**Finding the biaxial strain in the (0001) plane that gives ZrO (P-62m) the wanted mean nearest-neighbour distance**

Using PBEsol in GPAW, I searched for the biaxial strain in the (0001) plane at which the mean nearest-neighbour distance of ZrO (P-62m) equals 2.1766 Å, within a tolerance of 0.0007 Å. Runs are possible only at the following settings: 0, +0.5, +1 and +1.5 %.

I began at 0 %, which gave 2.1671 Å.

With the result too low, I relied on the fact that stretching a crystal usually moves its atoms apart. That points towards +1 %, which gave 2.1761 Å. With this result the target is met within the tolerance, after two runs.